Which of 11 crystals that contain ruthenium has a maximum zone-centre phonon frequency without LO shift of 346 cm⁻¹, to within 6 cm⁻¹? To answer this, candidates are calculated one after another with PET-OMat-S in UPET.

The mean nearest-neighbour distance of each candidate is known from earlier calculations and is listed below.

| candidate | structure | mean nearest-neighbour distance (Å) |
|---|---|---|
| TiCoCuRu | P4mm | 2.5434 |
| RuW7 | P-4m2 | 2.5967 |
| Al3NiRhRu | P4mm | 2.5478 |
| Ru5Mo3 | Pmm2 | 2.6899 |
| Ru3OsSb8 | C2/m | 2.6538 |
| Ni3PtRu4 | P4/mmm | 2.5961 |
| CoIrRuSi6 | P3m1 | 2.3767 |
| HfCrRuN3 | I4mm | 2.0837 |
| ThRu2Pb2 | I4/mmm | 2.8278 |
| CoNi2Ru | R-3m | 2.5060 |
| Cu3Ru | Fm-3m | 2.5344 |

Earlier results for crystals that contain ruthenium show that those with a larger mean nearest-neighbour distance mostly have a lower maximum zone-centre phonon frequency without LO shift. This guides the choice of candidates.

1. Starting with HfCrRuN3, one obtains a maximum zone-centre phonon frequency without LO shift of 607 cm⁻¹.
2. Since the result is too high, the search moves to a larger mean nearest-neighbour distance. The candidate CoNi2Ru, whose mean nearest-neighbour distance is 2.5060 Å, gives 266 cm⁻¹.
3. Drawing a straight line through the two most recent results, one expects the target at a mean nearest-neighbour distance of roughly 2.4069 Å. Among those left, CoIrRuSi6 (2.3767 Å) is nearest, and its result is 350 cm⁻¹.

This crystal therefore meets the target of 346 cm⁻¹, and the search concludes after three runs.